Target: a lattice parameter c of 4.4057 Å ± 0.0400 Å for BeO (wurtzite). Parameter varied: share of Be replaced by Zn. Method: MACE-MPA-0, MACE 0.3.16. No setting other than 0, 16.7, 50, 83.3 and 100 % can be used in the runs.

The first run is made at 16.7 % and gives 4.5681 Å. This is too high. As the direction is not yet known, a second run is made at 0 %, giving 4.4322 Å. That lies within the tolerance, and no further runs are needed.